The task is to find the biaxial strain in the (0001) plane at which TaN (P-62m) has a strain normal to the plane of −0.680 %, within 0.100 %. For this, calculations are made with PET-OMAD-S in UPET. It should be kept in mind that runs are possible at -3, -1.5, +1.5 and +3 % and at no other settings.

The first run is made at −3 %, and a value of 1.545 % is obtained. A value that is too high has been obtained. As a crystal that is stretched in a plane usually gets thinner across it, the next run is made at +1.5 %. This run yields −0.732 %.

The required accuracy has been reached, and the search is finished with two runs. When the results of the runs are interpolated, a setting of about +1.40 % is found for exactly −0.680 %.